For ZrSnSe2S2 (P-4), the pressure is sought at which the band gap equals 1.90 eV within 0.02 eV. All runs use HSE06@PBE in GPAW 26.7.0. The geometries used here come from an earlier relaxation with r2SCAN. The data cover the settings 0, 1.5, 3, 4.5 and 6 GPa and no others.

A first calculation at 1.5 GPa returns 1.96 eV.

Since one run cannot show the direction, a second is made at 3 GPa after this high value. It returns 1.86 eV.

The search ends without a match. The target of 1.90 eV falls between the results for 1.5 GPa and 3 GPa, two neighbouring settings, and neither is within the tolerance. 3 GPa is closer, with 1.86 eV, and a straight line between the results meets the target at about 2.4 GPa.